In this example, the question is at which biaxial strain in the (0001) plane the mean nearest-neighbour distance of AlGaB2N4 (P3m1) reaches 1.663 Å, within 0.001 Å. To answer it, we run calculations with PET-MAD-S 1.6 in UPET. For this question, the allowed settings are -4.5, -3, -1.5 and 0 %. A run at any other setting is not possible.

The first calculation, at 0 %, gives 1.675 Å. So far the value is too high. Since stretching a crystal usually moves its atoms apart, the next setting should lie on the side this points to, so we try -1.5 %. It gives 1.669 Å. Next, we draw a straight line through the last two points. It meets the target near -3.0 %, so we run at -3 %, the closest setting, and get 1.663 Å. Since this lies within the tolerance, no further runs are needed.